## Identifying a crystal with a given electron affinity among films that contain lead

We sought to identify which of 13 films that contain lead has an electron affinity of 3.97 eV, to within 0.08 eV, by calculating the electron affinity of one candidate at a time with PBE in VASP 6.6.1.

Earlier calculations provide the band gap of each candidate. These are collected in the following table.

```
candidate	crystal structure	film	band gap (eV)
WPbO4(001)	I4_1/a	9.2 Å	3.25
SnPb4S5(100)	I4/mmm	8.5 Å	1.20
BaAu2PbO4(010)	C2/m	7.6 Å	0.20
Si5PbC6(10-10)	P31m	14.4 Å	1.56
SnPb4Se3S2(11-20)	R-3m	4.3 Å	1.43
Sn4PbTe5(110)	I4/mmm	6.4 Å	0.69
GePb2C(11-20)	R3m	4.1 Å	0.47
GePbSe2(110)	P4/mmm	11.9 Å	0.88
PbF2(001)	Pnma	3.9 Å	4.36
SnPbTe2(110)	P4/mmm	13.0 Å	0.74
SrZrTiPbO6(100)	I-4	5.7 Å	3.23
SrPbTe2(11-20)	R-3m	9.4 Å	1.62
PbSeO3(001)	P2_1/m	12.8 Å	3.31
```

For films that contain lead, previous calculations indicate that those with a larger band gap mostly have a smaller electron affinity, and the next candidate was chosen on this basis.

We began with Sn4PbTe5(110), for which the electron affinity was calculated to be 3.36 eV. With the result below the target, the search moved to BaAu2PbO4(010), whose band gap is smaller at 0.20 eV, and obtained 4.60 eV. A linear estimate based on the two latest results puts the target near a band gap of 0.45 eV. The nearest remaining candidate is GePb2C(11-20), with 0.47 eV, which yielded 3.93 eV. As the value lies within the tolerance, this is the crystal sought, found after three runs.